# A survey of crystals that contain cadmium for a target minimum direct gap

Calculations with VASP 6.6.1, using rSCAN, are performed candidate by candidate in order to find which of 10 crystals that contain cadmium has a minimum direct gap of 1.60 eV, within 0.06 eV. Structural relaxation had been carried out in advance with PBEsol.

Each candidate's mean atomic mass is known from the outset and appears in the table that follows.

```
candidate    structure  mean atomic mass (u)
V2Cd2O7           C2/m                 39.88
CdCO3             Pnma                 34.48
Cd4Pb2Se3S3       P3m1                 99.76
MgZn2CdTe4          Pm                 97.23
MgZnCdO3        Cmc2_1                 41.68
CdPbO2          P2_1/m                 87.90
Mg2Zn2CdS5         R3m                 45.21
MgZn2CdS4           Pm                 49.46
MgZn2CdSe4          Pm                 72.92
MgCdSn2O6           R3                 47.01
```

The choice is guided by earlier results for crystals that contain cadmium, in which the minimum direct gap is mostly smaller where the mean atomic mass is higher.

For Cd4Pb2Se3S3, the first crystal calculated, the minimum direct gap is 1.51 eV.

The value lies below the target, and MgZn2CdTe4, whose mean atomic mass of 97.23 u is lower, is tried next. The result is 1.57 eV.

This crystal therefore meets the requirement, and the search is complete.